Which of 10 crystals that contain yttrium has a volume per atom of 18.8 Å³, within 0.5 Å³? The volume per atom is calculated with PET-OMat-S in UPET, one candidate at a time.

The mean atomic mass of each candidate is already known and listed below.

| candidate | structure | mean atomic mass (u) |
|---|---|---|
| Y2Ti2O7 | Fd-3m | 35 |
| Lu2YAlO6 | R32 | 56 |
| YAg2P2 | I4/mmm | 73 |
| Y3In4N7 | C2/m | 59 |
| YSc2InO6 | R32 | 39 |
| YGaSb2 | C222_1 | 101 |
| BaYCuAgO5 | P4mm | 53 |
| YTaBe2Si2 | P-3m1 | 57 |
| Y2AlGaPt8 | Cmmm | 153 |
| Cs2YInBrCl5 | I4mm | 73 |

For crystals that contain yttrium, earlier results indicate that a higher mean atomic mass mostly goes with a larger volume per atom. The search uses this relation. The search begins with Y3In4N7, and the result is 13.8 Å³. A candidate with a higher mean atomic mass should bring the value up. The next one is YAg2P2, whose mean atomic mass is 73 u, and it gives 18.9 Å³. The search ends here after two runs: this crystal meets the target.